We looked for the uniaxial strain along z that brings the shortest interatomic distance of Mo (bcc) to 2.715 Å (tolerance 0.002 Å), calculating with PBE in the unnamed plane-wave code. The settings open to us are limited to -3, -2.5, -2, -1.5, -1, -0.5, 0, +0.5, +1, +1.5, +2, +2.5 and +3 %.

The first run, at 0 %, gives 2.738 Å.

The current value is too high. As stretching a crystal usually moves its atoms apart, -0.5 % is the sensible next step, and it gives 2.733 Å.

The last two points, joined by a straight line, meet the target at about -2.30 %. We used -2.5 %, the nearest setting, which gives 2.715 Å.

Close enough to 2.715 Å, so the search is complete.

The runs described above are listed below in the order in which they were carried out.

```
strain (%),shortest distance (Å)
0,2.738
-0.5,2.733
-2.5,2.715
```